**Finding a target work function among films with (110) faces**

Which of 10 films with (110) faces has a work function of 4.472 eV, within 0.060 eV? We calculate the work function with AM05 in SIESTA 5.4.2, one candidate at a time.

The table below lists the mean nearest-neighbour distance of every candidate, taken from earlier calculations.

| candidate | crystal structure | film | mean nearest-neighbour distance (Å) |
|---|---|---|---|
| Li2ZnPd4Sn(110) | – | 9 Å, Zn at the surface | 2.566 |
| NiRu(110) | P4/mmm | 10.9 Å | 2.500 |
| ZnSnSb2(110) | I-42d | 6.6 Å | 2.701 |
| Ti3CrFe2(110) | – | 12 Å, Cr at the surface | 2.522 |
| NiSi(110) | P2_13 | 9.6 Å | 2.300 |
| LiBi(110) | P4/mmm | 9.4 Å | 3.057 |
| NaBi(110) | P4/mmm | 7.2 Å | 3.402 |
| Li2GaPd4Sn(110) | – | 9 Å, Ga at the surface | 2.573 |
| CaCdAu2(110) | Heusler | 9.7 Å | 2.916 |
| LaCd(110) | – | 11 Å, Cd at the surface | 3.266 |

To choose among the candidates, the search uses what earlier results show for films with (110) faces, namely that a larger mean nearest-neighbour distance mostly comes with a smaller work function. We begin with Li2ZnPd4Sn(110) and obtain 3.700 eV. The result lies below the target. We therefore turn to NiSi(110), whose mean nearest-neighbour distance of 2.300 Å is smaller, and obtain 4.648 eV. Too high, so we pick a crystal with a larger mean nearest-neighbour distance, namely NiRu(110) at 2.500 Å. It yields 4.668 eV. Against the rule of thumb, NiRu(110) takes us further from the target. The mean nearest-neighbour distance does not decide the outcome alone. Since the value is too high, we choose Ti3CrFe2(110), with a larger mean nearest-neighbour distance of 2.522 Å. The calculation gives 4.414 eV. This crystal is therefore the one the search looks for.